## Search among films with (001) faces that contain oxygen for a target electron affinity

The electron affinity of 10 films with (001) faces that contain oxygen is calculated one candidate at a time, with PBE in Quantum ESPRESSO 7.5, until one reaches 4.9 eV within 0.1 eV.

The band gap of each candidate, known from earlier calculations, is listed below.

\begin{tabular}{lrrr}
\hline
candidate & crystal structure & film & band gap (eV) \\
\hline
MgWO4(001) & P2/c & 5.0 Å & 4.433 \\
ScNbO4(001) & I4\_1/a & 8.0 Å & 3.324 \\
Li2SO4(001) & P2\_1/c & 8.0 Å & 5.699 \\
NbInO4(001) & P2/c & 7.8 Å & 2.471 \\
LaLuO3(001) & Pnma & 11.6 Å & 3.118 \\
MgSiO3(001) & C2/c & 9.9 Å & 3.021 \\
MgHf2O5(001) & Cmcm & 15.7 Å & 3.627 \\
ZnP2O6(001) & C2/c & 7.1 Å & 1.940 \\
NbAlO4(001) & C2/m & 18.7 Å & 3.222 \\
CaWO4(001) & I4\_1/a & 8.6 Å & 3.991 \\
\hline
\end{tabular}

Earlier results for films with (001) faces that contain oxygen show that a larger band gap mostly goes with a smaller electron affinity. This guides the choice of candidates. Starting with NbInO4(001) gives an electron affinity of 4.1 eV. The value falls short of the target, so the next candidate has a smaller band gap. ZnP2O6(001), at 1.940 eV, gives 4.9 eV. This is within the tolerance, and the search stops at this crystal after two runs.